Controlling the shortest interatomic distance of TiB2 (P6/mmm) by pressure

At what pressure does the shortest interatomic distance of TiB2 (P6/mmm) reach 1.727 Å within 0.001 Å? Runs with LDA in the unnamed code settle this. Calculations are available only at -2, -1, 0, 0.9, 2.1, 4.5, 9, 15, 22.5 and 30 GPa, so the answer must be chosen from these settings.

At 22.5 GPa, the starting point, the result is 1.693 Å. Because pressure usually brings the atoms closer together, a value that is too low calls for a move to 9 GPa. That setting gives 1.713 Å. The last two points, joined by a straight line, meet the target at roughly −0.45 GPa. The closest available setting is 0 GPa, with a result of 1.729 Å. From a linear estimate based on the last two runs, the target should lie near 1.12 GPa. The run at 0.9 GPa, the nearest available setting, gives 1.727 Å. The target of 1.727 Å is thereby reached within the tolerance, after four runs in total.